Which of 16 crystals of space group P-3m1 that contain nitrogen has a density of 11.309 g/cm³, to within 0.300 g/cm³? We calculate the density with PET-OMat-S in UPET, one candidate at a time.

The following table gives the mean atomic mass of all candidates, known before the search begins.

| candidate | mean atomic mass (u) |
|---|---|
| TiTaCrN3 | 54 |
| VWN2 | 66 |
| TiMo2N3 | 47 |
| RuMo5N6 | 55 |
| ZrHf5N6 | 89 |
| Ta2N3 | 81 |
| InAlN2 | 42 |
| ScAlN2 | 25 |
| Nb2N3 | 46 |
| ZrWN2 | 76 |
| NbCrSi4N6 | 28 |
| Zr2VN3 | 46 |
| Sc5VN6 | 30 |
| Mn9Cu3CN2 | 48 |
| Hf3Nb2SiN6 | 69 |
| Sc2TiN3 | 30 |

Earlier results for crystals of space group P-3m1 that contain nitrogen show that those with a higher mean atomic mass mostly have a higher density. We use this to guide the choice. Our first candidate, Nb2N3, has a density of 7.084 g/cm³. The value lies below the target. Moving to a higher mean atomic mass, we calculate ZrWN2, whose mean atomic mass is 76 u, and get 11.253 g/cm³. This crystal meets the requirement, which completes the search.